Of 9 crystals that contain potassium, one is sought whose formation energy comes to -2.5908 eV/atom, within 0.0600 eV/atom. Each candidate is calculated in turn with PBE in VASP. Each candidate's volume per atom, as found in earlier calculations, appears in the table below.

```json
[
  {"candidate": "K6MgTe4", "structure": "P6_3mc", "volume per atom (Å³)": 41.41},
  {"candidate": "K2Sr8Si3S5", "structure": "Fmm2", "volume per atom (Å³)": 30.65},
  {"candidate": "KMg4AsO3", "structure": "P-6m2", "volume per atom (Å³)": 18.14},
  {"candidate": "K5Sr2P3", "structure": "Fmmm", "volume per atom (Å³)": 34.38},
  {"candidate": "K3GaP2", "structure": "C2/c", "volume per atom (Å³)": 37.76},
  {"candidate": "KTl2Bi", "structure": "Heusler", "volume per atom (Å³)": 34.15},
  {"candidate": "K5I2N", "structure": "P4/mmm", "volume per atom (Å³)": 38.28},
  {"candidate": "KNaTaNbO6", "structure": "F-43m", "volume per atom (Å³)": 12.83},
  {"candidate": "KCa4AsO3", "structure": "P-6m2", "volume per atom (Å³)": 24.52}
]
```

Among crystals that contain potassium, a larger volume per atom has mostly gone with a higher formation energy in earlier results, and the search uses this as a guide.

The first candidate is K6MgTe4, with a formation energy of -1.0528 eV/atom. Too high, so the search moves to a smaller volume per atom. The choice is KCa4AsO3, with 24.52 Å³, which gives -1.9356 eV/atom. This is too high, so the next candidate has a smaller volume per atom: KMg4AsO3, at 18.14 Å³. It gives -1.6907 eV/atom. This goes against the rule of thumb: the value for KMg4AsO3 lies further from the target. Other factors besides the volume per atom play a part. To lower the result, a crystal with a smaller volume per atom is taken: KNaTaNbO6 (12.83 Å³). Its result is -2.5968 eV/atom. Its result meets the target of -2.5908 eV/atom within the tolerance, and the search among the crystals ends.